For SiGe (P-6m2), the aim is to find the biaxial strain in the (10-10) plane at which the mean nearest-neighbour distance comes to 2.3777 Å within 0.0020 Å. Calculations with HSE06, carried out in VASP, settle the matter. It should be kept in mind that the available settings are restricted to -1.5, -0.75, 0, +0.75 and +1.5 %, and no calculation can be performed between or beyond them.

The first run, at 0 %, gives 2.3886 Å.
It is known that stretching a crystal usually moves its atoms apart. With the current value too high, this fixes the side on which the search must continue, and the run with −1.5 % returned 2.3643 Å.
Drawing a straight line through the last two points, one expects the target near −0.67 %. The run at −0.75 %, the nearest setting to this, yields 2.3767 Å.
This meets the target 2.3777 Å within the tolerance, which concludes the search after three runs.